The task is to find, among 13 crystals that contain strontium, one whose maximum zone-centre phonon frequency without LO shift equals 389 cm⁻¹ to within 20 cm⁻¹. Candidates are calculated one after another with SevenNet-l3i5, using SevenNet.

The following table gives the bulk modulus for every candidate, taken from earlier calculations.

```
candidate           bulk modulus (GPa)
SrCaH4 (Pmn2_1)                  42.56
Sr2FeBiO6 (P4/mmm)              123.04
Ba2SrSn3O9 (Cmmm)               140.01
SrCaZr2O6 (Pmm2)                116.87
SrPbSb4O12 (P-31m)               90.41
SrCaCu2S4 (P4/mmm)               62.78
Sr2Cd5Cu5 (P-6m2)                54.04
BaSrZnP2 (Cmc2_1)                44.86
SrZrI2 (P-3m1)                   42.40
Sr2TaRuO6 (C2/m)                171.25
Ba2SrTi3O9 (P-3m1)              163.33
SrSbP (P4/nmm)                   47.56
Sr3MgNb2O9 (P-3m1)              132.97
```

Among crystals that contain strontium, previous calculations indicate that a higher bulk modulus usually goes with a higher maximum zone-centre phonon frequency without LO shift. This trend informs which candidate to examine next.

The first calculation, for Ba2SrTi3O9, yields 733 cm⁻¹. Since the value is too high, the next candidate should have a lower bulk modulus. Sr2FeBiO6, with 123.04 GPa, gives 688 cm⁻¹. With the value above the target, SrCaCu2S4 is chosen for its lower bulk modulus of 62.78 GPa. Its result is 268 cm⁻¹. A linear estimate from the last two results gives a bulk modulus of about 80.14 GPa. SrPbSb4O12 is nearest among those left. Its bulk modulus is 90.41 GPa, and it gives 645 cm⁻¹. The search ends without a candidate to propose. Its guiding rule and the values computed so far narrow the bulk modulus of the desired crystal to the range from 62.78 GPa to 90.41 GPa, and no candidate left untried falls inside it. Of the crystals examined, SrCaCu2S4 came closest, at 268 cm⁻¹.